The search seeks, among 14 crystals that contain indium, one with a band gap of 0.605 eV to within 0.100 eV, calculating each candidate in turn with LDA in the unnamed code.

Earlier calculations provide the formation energy for every candidate, as shown below.

```
candidate	formation energy (eV/atom)
In2CoCu (P4/mmm)	0.09
GaInSb2 (P3m1)	-0.07
ScAlGaInO6 (Cm)	-2.73
In3AsP2 (P3m1)	-0.20
AlGa4In3P8 (R3m)	-0.33
AlGa2InAsP3 (Cm)	-0.37
La2GaInNi8 (P-6m2)	-0.34
Al2InP3 (P3m1)	-0.45
GaInAs2 (P3m1)	-0.22
InCo4Sn2Sb (I4/mmm)	0.31
AlInO3 (R3c)	-2.60
In2Cu3Au3 (Amm2)	-0.05
GaInN2 (P3m1)	-0.38
GaInP2 (P3m1)	-0.27
```

In earlier results for crystals that contain indium, those with a higher formation energy mostly showed a smaller band gap. Candidates are chosen with this in mind. Calculation begins with GaInSb2, whose band gap is 0.000 eV. Too low, so the search turns to a lower formation energy, choosing Al2InP3 (-0.45 eV/atom), which gives 1.123 eV. A straight line through the last two results puts the target at a formation energy of about -0.27 eV/atom. Of those left, GaInP2 comes nearest (-0.27 eV/atom) and gives 0.628 eV. This crystal is therefore the one sought, and the search ends.